The target is a band gap of 2.875 eV for Al2GaInO6 (R3), with a tolerance of 0.008 eV. The strain along [0001] under uniaxial stress is varied, and each setting is calculated with WC in SIESTA 5.4.2. The structures used here were relaxed with PBE before these calculations were made. Only the values -1.6, -0.8, 0, +0.8 and +1.6 % can be sampled in the calculations.

At 0 %, the first run gives 2.854 eV.

The value is too low. A second run, at -0.8 %, is needed to see which way to go. It gives 2.894 eV.

No setting meets the target. The settings -0.8 % and 0 % are neighbours, and the target of 2.875 eV lies between their results. Neither result is within the tolerance. The closest is -0.8 %, with 2.894 eV. A straight line between the two results reaches the target at about -0.42 %.